Finding the shear strain between [001] and [110] that gives Na3SbS4 (I-43m) a target mean nearest-neighbour distance

The goal is the shear strain between [001] and [110] that brings the mean nearest-neighbour distance of Na3SbS4 (I-43m) to 2.5448 Å, within 0.0008 Å. We calculate with MACE-MPA-0+D3(BJ) in MACE. For this question, the data set offers runs at 0, +2.25, +4.5 and +6.75 % and nowhere else.

Starting at 0 %, the calculation gives 2.5608 Å. A value that is too high at the outermost setting leaves only one direction open. The search therefore tries +2.25 % next and obtains 2.5541 Å.

A straight line through the two latest runs hits the target at roughly +5.4 %. At +4.5 %, the nearest available setting, the result is 2.5487 Å. A linear estimate from the last two runs puts the target near +6.1 %. We run at +6.75 %, the closest setting available, and obtain 2.5452 Å. The target, 2.5448 Å, is reached within the tolerance, and the search stops.

The following table records all runs from this section in the order they ran.

\begin{tabular}{lr}
\hline
strain (\%) & mean nearest-neighbour distance (Å) \\
\hline
0 & 2.5608 \\
2.25 & 2.5541 \\
4.5 & 2.5487 \\
6.75 & 2.5452 \\
\hline
\end{tabular}